## Exercise: finding a wanted maximum zone-centre phonon frequency without LO shift among crystals that contain sulfur

Our target is a maximum zone-centre phonon frequency without LO shift of 420.2 cm⁻¹, with a tolerance of 40.0 cm⁻¹. The candidates are 12 crystals that contain sulfur. We compute their maximum zone-centre phonon frequencies without LO shift one by one with HSE06+D3 in VASP. For each candidate, the mean nearest-neighbour distance is known from earlier work. We list them here.

```
candidate,mean nearest-neighbour distance (Å)
SN (P2_1/c),1.62
MoS2 (R3m),2.38
SO2 (Aea2),1.42
Zr3SeS5 (R3),2.57
GaInS3 (Cmc2_1),2.33
H4CSN2 (Pnma),1.14
SnS2 (CdI2 type),2.56
PtS2 (CdI2 type),2.37
AlS (P6_3/mmc),2.30
Sb2S3 (Pnma),2.49
MoS2 (P6_3/mmc),2.38
WS2 (P6_3/mmc),2.39
```

Earlier results for crystals that contain sulfur show a trend. Those with a larger mean nearest-neighbour distance mostly have a lower maximum zone-centre phonon frequency without LO shift. We use this to guide the choice.

The first candidate is MoS2 (P6_3/mmc). Its maximum zone-centre phonon frequency without LO shift comes out as 498.0 cm⁻¹. The result exceeds the target. The next candidate should have a larger mean nearest-neighbour distance. We take WS2, whose mean nearest-neighbour distance is 2.39 Å, and obtain 460.2 cm⁻¹. The tolerance is met. We have found the crystal after two runs.